You wanted to know what biaxial strain in the (0001) plane brings the volume per atom of Cr2O3 (R-3c) to 9.50 Å³, give or take 0.02 Å³. I ran rigid-ion Morse calculations in LAMMPS 22 Jul 2025 to find out. We can run at -3, -2, -1 and 0 %, but not at anything in between or beyond those.

To begin with I did a run at 0 % and got 9.82 Å³. Because stretching a crystal usually gives it more volume, a value that is too high tells you which side of the range to search. I therefore went to -2 % and got 9.61 Å³. A straight line through the last two runs reaches the target at about -3.0 %. The nearest available setting is -3 %, which gave 9.50 Å³. That falls within the tolerance, so no further runs were needed.

All the runs are set out below in chronological order.

| strain (%) | volume per atom (Å³) |
|---|---|
| 0 | 9.82 |
| -2 | 9.61 |
| -3 | 9.50 |